Question: at which pressure does InAlN2 (P-4m2) reach a lattice parameter c of 4.645 Å, to within 0.003 Å? The answer comes from PBEsol calculations run in Quantum ESPRESSO 7.5. Keep in mind that results exist only at 0, 1.5, 3 and 6 GPa.

At 0 GPa, the first result is 4.698 Å. The value so far is too high. Since pressure usually shortens the lattice parameters, the next setting to try is 1.5 GPa, which gives 4.684 Å. A straight line through the last two runs reaches the target at about 5.7 GPa. The nearest available setting is 6 GPa, which gives 4.644 Å. That is within the tolerance, so the search stops here.